For a set of 10 crystals of space group R3m, a candidate with an elastic constant C13 of 23.38 GPa, within 3.00 GPa, was sought. The calculations were performed with MACE and MACE-MPA-0+D3(BJ), one candidate at a time. The volume per atom of each candidate, as known from earlier calculations, is listed in the following table.

| candidate | volume per atom (Å³) |
|---|---|
| Ga2In2Bi3As | 32.3 |
| As4Te3S3 | 24.6 |
| CuSiPS | 17.3 |
| CuSiSbS | 21.3 |
| ZnHgS2 | 22.6 |
| CuSiBiS | 22.5 |
| CuSiAsS | 18.6 |
| In4SeS3 | 27.9 |
| Mg2Zn5O7 | 12.1 |
| Y2Al2InN5 | 11.6 |

For crystals of space group R3m, earlier results indicate that the elastic constant C13 is mostly lower when the volume per atom is larger. This relation was applied in selecting the candidates.

The first candidate was In4SeS3, for which an elastic constant C13 of 8.38 GPa was obtained.

The value being below the target, the next candidate was As4Te3S3, which has a smaller volume per atom (24.6 Å³). It gave 22.80 GPa.

Since this result lies within the tolerance, the search was concluded with this crystal.